The lattice parameter b of FeW (Cmmm) should reach 4.173 Å, within 0.007 Å. The pressure needed for this is found from PBE calculations in SIESTA. Calculations are available only at the following settings: 0, 5, 10 and 15 GPa.

Starting at 0 GPa, the value comes out as 4.245 Å.

The value so far is too high. Since pressure usually shortens the lattice parameters, the next run uses 5 GPa, which gives 4.218 Å.

A straight line through the two latest runs gives about 13.3 GPa. Rounded to the nearest setting, 15 GPa, the run yields 4.153 Å.

By a linear estimate, the target lies at about 11.9 GPa. The next run uses the nearest available setting, 10 GPa, and gives 4.186 Å.

Neither 10 GPa nor 15 GPa gives a result within the tolerance, although the target of 4.173 Å lies between their results and no setting exists between them. The closer of the two is 10 GPa, with 4.186 Å. Linear interpolation puts the target near 12.0 GPa.